## Setting the bulk modulus of WS2 (R3m) through the share of S replaced by Se

The bulk modulus of WS2 (R3m) is to be brought to 54.3 GPa, within 0.4 GPa. The required share of S replaced by Se is found by runs with r2SCAN+D3(BJ), done in VASP. Calculations can be carried out at 0, 16.7, 50, 83.3 and 100 %, and at no other settings.

The starting point is 50 %. There, 56.4 GPa is found. Too high a value is obtained. One run does not show the direction. A second run is therefore made at 83.3 %, with 54.2 GPa. The result is close enough to 54.3 GPa, and the search is complete.